### Finding a crystal with a chosen minimum direct gap among crystals of three elements

Among 10 crystals of three elements, we look for one with a minimum direct gap of 1.404 eV within 0.200 eV, calculating the minimum direct gap with r2SCAN+D3(BJ) in VASP for one candidate at a time.

Earlier calculations give the volume per atom of each candidate, as the following table lists.

| candidate | structure | volume per atom (Å³) |
|---|---|---|
| Bi6Te7Se2 | C2/m | 33.8 |
| InCuBr4 | C2/m | 26.7 |
| Ga5InSe6 | Cm | 25.3 |
| AlGa2P3 | I-4m2 | 20.1 |
| MgZnCl4 | P-4m2 | 24.5 |
| GaB3N4 | Imm2 | 10.4 |
| FeC5O5 | C2/c | 14.8 |
| Sn3Se4S2 | P3m1 | 25.2 |
| Zr2Se3S | Cm | 24.9 |
| MgSiO3 | Cmcm | 8.0 |

Among crystals of three elements, a larger volume per atom mostly goes with a smaller minimum direct gap, according to earlier results. The search uses this to pick the next candidate. For the first candidate, InCuBr4, the calculation yields 0.766 eV. The value falls short of the target, so we move to MgZnCl4, whose volume per atom of 24.5 Å³ is smaller. It gives 4.835 eV. The last two results, joined by a straight line, point to a volume per atom of about 26.4 Å³. Among the candidates left, Ga5InSe6 with 25.3 Å³ is nearest, and its result is 1.265 eV. The value lies within the tolerance, so this is the crystal in question and no further candidates need checking.